The search concerns which of 10 films that contain nitrogen has a band gap of 0.692 eV to within 0.060 eV. Candidates are evaluated one by one using r2SCAN in VASP.

Below, the candidates are given with the mean nearest-neighbour distance known from earlier calculations.

| candidate | crystal structure | film | mean nearest-neighbour distance (Å) |
|---|---|---|---|
| ScAl2InN4(11-20) | P3m1 | 5.0 Å | 1.8929 |
| NbN(11-20) | WC type | 7.3 Å | 2.1437 |
| AlGaIn4N6(010) | Cm | 15.3 Å | 1.9872 |
| AlGaPN(11-20) | P3m1 | 7.0 Å | 1.9776 |
| Sc3Al2N5(100) | C2/m | 4.4 Å | 1.9494 |
| Al3SbPN(010) | Cm | 5.4 Å | 2.0784 |
| YWN3(001) | C2/c | 8.7 Å | 1.9262 |
| ZrHfN2(010) | Pmmn | 4.5 Å | 2.1857 |
| ScIn2N3(100) | Cmc2_1 | 5.3 Å | 2.0768 |
| InN(10-10) | wurtzite | 9.3 Å | 2.0988 |

Earlier results for films that contain nitrogen show that a larger mean nearest-neighbour distance mostly goes with a smaller band gap, and this trend is used to guide the choice of candidates. The search begins with AlGaPN(11-20), for which a band gap of 1.575 eV is calculated. The result lies above the target, and the next candidate is therefore InN(10-10), whose mean nearest-neighbour distance is larger at 2.0988 Å. A value of 0.473 eV is obtained. From a straight line through the two most recent results, a mean nearest-neighbour distance of about 2.0747 Å is expected to meet the target. ScIn2N3(100) (2.0768 Å) comes closest among those left and gives 1.070 eV. Taking a straight line through the preceding two results, a mean nearest-neighbour distance near 2.0907 Å is predicted. Among the remaining crystals, Al3SbPN(010) (2.0784 Å) is nearest and yields 0.651 eV. This result is within the tolerance, so this crystal was identified as the one sought.